We search for the biaxial strain in the (110) plane at which the volume per atom of Pt3Sn (Cu3Au type) equals 15.86 Å³ within 0.01 Å³, using PET-OMAD-S in UPET 0.3.1. Runs can only be done at -2.25, -1.5, -0.75 and 0 %. Nothing in between is available.

We start at 0 % and obtain 16.04 Å³. The value so far is too high. Since stretching a crystal usually gives it more volume, the next run moves to -0.75 %, which gives 15.94 Å³. A straight line through the last two runs reaches the target at about -1.35 %. The nearest available setting is -1.5 %, which gives 15.86 Å³. This meets the tolerance, which ends the search after three runs.